Matching a wanted formation energy within crystals that contain zirconium

We search 13 crystals that contain zirconium for a formation energy of -1.24 eV/atom, within 0.10 eV/atom, calculating one candidate at a time with PBEsol in VASP. For each candidate, the volume per atom is already known from previous calculations:

<table>
<tr><th>candidate</th><th>volume per atom (Å³)</th></tr>
<tr><td>ZrGe2SnO6 (P4/mmm)</td><td>13.302</td></tr>
<tr><td>ZrRu (CsCl type)</td><td>16.885</td></tr>
<tr><td>ZrNbO4 (P4/mmm)</td><td>10.457</td></tr>
<tr><td>ZrRuPb2O6 (R3m)</td><td>13.174</td></tr>
<tr><td>ZrTiPb2O6 (R3m)</td><td>13.320</td></tr>
<tr><td>ZrTi (P-3m1)</td><td>19.552</td></tr>
<tr><td>Sr4ZrHf3O12 (P4/m)</td><td>13.513</td></tr>
<tr><td>Zr2VRu3Si3 (Amm2)</td><td>14.828</td></tr>
<tr><td>ZrHf2TiO8 (P-42m)</td><td>10.594</td></tr>
<tr><td>Zr2SiN4 (Imma)</td><td>11.691</td></tr>
<tr><td>Zr5Bi4 (P6_3/mcm)</td><td>23.169</td></tr>
<tr><td>ZrAl2 (cubic Laves)</td><td>17.354</td></tr>
<tr><td>ZrTi2MoS8 (C2/m)</td><td>18.938</td></tr>
</table>

Among crystals that contain zirconium, a larger volume per atom has mostly gone with a higher formation energy in earlier results, and the search uses this.

First comes Zr5Bi4, whose formation energy is -0.41 eV/atom.

Too high. The next candidate should have a smaller volume per atom, so we take ZrTi2MoS8 (18.938 Å³). Its result is -1.19 eV/atom.

The search ends with ZrTi2MoS8: its value of -1.19 eV/atom meets the target.